### Selecting among crystals of space group Pmmm a crystal with a chosen shear modulus

In this example we ask which of 10 crystals of space group Pmmm has a shear modulus of 133 GPa, within 3 GPa. The shear modulus is calculated for one candidate at a time, using PET-OMat-S in UPET.

The table below lists the volume per atom of each candidate, as known from earlier calculations.

```
candidate    volume per atom (Å³)
Y3Sc4InN8                   12.99
Mn2CoNi                     10.62
ZrTa3Si4                    16.43
ZrAlB4                       9.47
MnCoNi3Pt3                  13.03
InNi3                       13.08
Ni3Pt3Si2                   12.90
NbCr3C4                      9.39
MnAlNiAu                    13.95
Fe2Co3Ni2Pt                 11.70
```

Within crystals of space group Pmmm, earlier results show that the shear modulus is mostly lower when the volume per atom is larger. This observation guides the choice that follows.

A first calculation is made for Mn2CoNi. The result is 117 GPa. We are below the target, so we look for a smaller volume per atom. The choice falls on ZrAlB4, with 9.47 Å³, which gives 127 GPa. The result lies below the target. We therefore turn to NbCr3C4, which has a smaller volume per atom of 9.39 Å³, and obtain 134 GPa. Since the value lies within the tolerance, this is the crystal we set out to find. In total the search required three runs.